The task is to find the pressure at which InAs (zinc blende) has an elastic constant C12 of 64.98 GPa, to within 1.00 GPa. The elastic constant C12 is calculated with PBEsol in VASP. The available settings are 0, 1.5, 3 and 4.5 GPa, and no other values can be run.

At 0 GPa, the first calculation gives 44.07 GPa.

Next comes 3 GPa, which gives 58.34 GPa. It is chosen because the first run, made at the extreme setting, gave a value that was too low, so only settings on the opposite side are left to try.

The linear estimate from the last two runs is about 4.4 GPa. The closest setting we can use is 4.5 GPa, and there the result is 65.27 GPa.

This meets the target of 64.98 GPa within the tolerance, and the search ends.